I was looking for one among 14 crystals of four elements with an effective hole mass of 2.046 mₑ, to within 0.070 mₑ. Each candidate was calculated in turn in VASP using MS2. I used structures that had been relaxed beforehand with PBE. Values of minimum direct gap for all candidates were available from earlier calculations, as follows:

```
candidate,structure,minimum direct gap (eV)
Mg4SiGeO8,P3m1,4.13
LaAl2BiO6,I-42m,2.65
Ge2CSO,Cc,1.95
ZrHf2TiO8,Cmm2,2.90
LuTaPb2O6,R3,1.78
NaScTeS,R3m,1.58
Ti2GePbO6,I4mm,2.77
TaNbAl2O8,C2/m,1.77
Sc2AlBiO6,R3,2.66
Hf2SiGeO8,I-4,4.87
Ba2ScTaO6,P4/mmm,1.36
ZnHgSiSe4,I-4,1.61
ScAlIn2N4,P4mm,0.94
ZnHgSiS4,I-4,2.32
```

Earlier results for crystals of four elements showed that those with a larger minimum direct gap mostly had a larger effective hole mass, so I used that to guide the choice.

My first pick was ZnHgSiS4, with a result of 0.823 mₑ. The result was below the target, so the next candidate needed a larger minimum direct gap. I chose ZrHf2TiO8 (2.90 eV), which gave 2.063 mₑ. That matched the target of 2.046 mₑ within the tolerance, which made this crystal the answer.